The question was at which biaxial strain in the (0001) plane the volume per atom of TiCdAsP (R3m) would reach 24.744 Å³, within 0.030 Å³, and we answered it with PET-MAD-S 1.6 calculations in UPET 0.3.1. Only the settings -2, -1, 0, +1 and +2 % are admissible for the calculations.

The first run, at -2 %, gave 24.518 Å³. At this point the value was too low. We knew that stretching a crystal usually gives it more volume, so we moved to 0 %, which gave 24.724 Å³. That fell inside the tolerance, and we were done after two runs.